# Finding the biaxial strain in the (0001) plane that gives WMoSe2S2 (P-6m2) its target effective hole mass

Goal: find the biaxial strain in the (0001) plane at which the effective hole mass of WMoSe2S2 (P-6m2) reaches 0.801 mₑ, within 0.006 mₑ. We run PBE+D3(BJ) calculations in GPAW. We can run the calculations only at -0.75, 0, +0.75 and +1.5 %.

We begin with 0 %, which yields 0.753 mₑ. That is too low, and one run does not show which way to go. A second run at +1.5 % gives 0.682 mₑ. A straight line through the last two runs reaches the target at about -1.01 %. The nearest available setting is -0.75 %, and it gives 0.799 mₑ. The result falls within the tolerance, and the search ends.